The question here is at which biaxial strain in the (010) plane the band gap of In2SiGeO7 (Cm) reaches 2.14 eV, within 0.02 eV. I answered it with PBE calculations in Quantum ESPRESSO 7.5. We were limited to runs at -2.4, -1.2, 0, +1.2 and +2.4 %.

I started at 0 %. This gives 2.24 eV.

This value is too high. One run does not show which way to go. So a second run is made at −2.4 %. It gives 2.38 eV.

A linear estimate from the last two runs puts the target near +1.7 %. The closest setting I can use is +1.2 %. The result there is 2.14 eV.

The result matches 2.14 eV within the tolerance. So the search stops after three runs.